The candidates are 12 crystals that contain strontium. The goal is a formation energy of -0.664 eV/atom, within 0.100 eV/atom. We calculate the formation energy of one candidate after another, with PBEsol in the unnamed plane-wave code.

Each candidate has a known mean nearest-neighbour distance from earlier calculations. See the table.

| candidate | structure | mean nearest-neighbour distance (Å) |
|---|---|---|
| Sr2Al3Ge3PbH3 | R3 | 2.11 |
| SrZn3Ga | I4mm | 2.69 |
| SrMnTeO | Cmcm | 2.29 |
| BaSrHfTiO6 | Pmmm | 2.15 |
| BaSrHfTiO6 | P4/mmm | 2.15 |
| Sr2N | R-3m | 2.58 |
| Ba3SrZr2Sn2O12 | I4mm | 2.22 |
| SrZrSi2 | Amm2 | 2.66 |
| SrZn4Cu | Cmmm | 2.65 |
| SrTi3O6 | P4/mmm | 2.06 |
| Sr4RuSbO8 | C2/m | 2.12 |
| SrMgGe | P-6m2 | 2.92 |

For crystals that contain strontium, those with a larger mean nearest-neighbour distance mostly have a higher formation energy. This guides the choice.

SrZn3Ga is calculated first. Its formation energy is -0.292 eV/atom. This is too high, so we need a smaller mean nearest-neighbour distance. Sr2N has 2.58 Å. Its result is -0.631 eV/atom. The result meets -0.664 eV/atom. This is the crystal we sought, found after two runs.